# Ionisation energy across films that contain gallium: a screening study

One candidate at a time, the ionisation energy of 8 films that contain gallium is calculated with PBEsol+D3(BJ) in VASP until one lies within 0.040 eV of 4.864 eV. All calculations start from structures previously relaxed with PBEsol. For each candidate, the band gap is already known from earlier calculations:

| candidate | crystal structure | film | band gap (eV) |
|---|---|---|---|
| GaBSb2(11-20) | R3m | 8.0 Å | 0.269 |
| AlGaInP3(11-20) | P3m1 | 9.9 Å | 0.967 |
| GaAs(110) | zinc blende | 6.0 Å | 0.160 |
| Al2Ga2In2Sb3As3(10-10) | – | 7 Å, Sb at the surface | 0.148 |
| Ga2O3(100) | C2/m | 17.9 Å | 2.182 |
| GaAlAs2(010) | Pmc2_1 | 6.9 Å | 1.311 |
| AlGa3In2As6(10-10) | P31m | 18.4 Å | 0.680 |
| GaInBiAs(11-20) | R3m | 11.0 Å | 0.315 |

Guiding the choice is a trend seen in earlier results for films that contain gallium, where a larger band gap mostly goes with a higher ionisation energy. The search opens with Al2Ga2In2Sb3As3(10-10), which gives 4.063 eV. This is too low, so a crystal with a larger band gap is next: AlGa3In2As6(10-10), with 0.680 eV. It gives 4.872 eV. This crystal is the one the search was looking for, found after two runs.